Here is how I searched 8 crystals that contain oxygen for a band gap of 2.534 eV, to within 0.030 eV. Each candidate was calculated separately with BLYP+D3 in SIESTA 5.4.2. The atomic positions and cells were taken from a prior r2SCAN relaxation. The table below gives the mean atomic mass of each candidate, known before the search.

```
candidate,mean atomic mass (u)
Mg2ZnO3 (P-3m1),27.0
Mg2ZnO3 (P-6m2),27.0
Mg2ZnO3 (P6_3/mmc),27.0
LuAlO3 (R3c),50.0
LuAl2InO6 (R3),44.0
AlInO3 (R3c),38.0
CaZnO2 (R-3m),34.4
CaCu2O4 (I4_1/a),33.0
```

For crystals that contain oxygen, previous results suggest that a higher mean atomic mass tends to mean a larger band gap, and I picked candidates accordingly.

The first crystal I calculated was LuAl2InO6, which gave 2.990 eV. The result exceeded the target, and a candidate with a lower mean atomic mass was chosen, AlInO3 at 38.0 u. This gave 2.552 eV. That makes this the crystal I was after, matching 2.534 eV closely enough.